The biaxial strain in the (0001) plane at which SiGe3 (P3m1) has a volume per atom of 22.6 Å³ (tolerance 0.1 Å³) is determined from a series of PBEsol calculations with GPAW. Calculations are available only at -1.5, -0.75, 0, +0.75 and +1.5 %.

An initial calculation at +0.75 % gives 22.4 Å³. It is known that stretching a crystal usually gives it more volume. As the value so far is too low, the search continued with +1.5 %. The result was 22.7 Å³. This satisfies the tolerance for the target value 22.6 Å³, and the search ends after two runs. Exactly 22.6 Å³ corresponds, by interpolation between the runs, to about +1.250 %.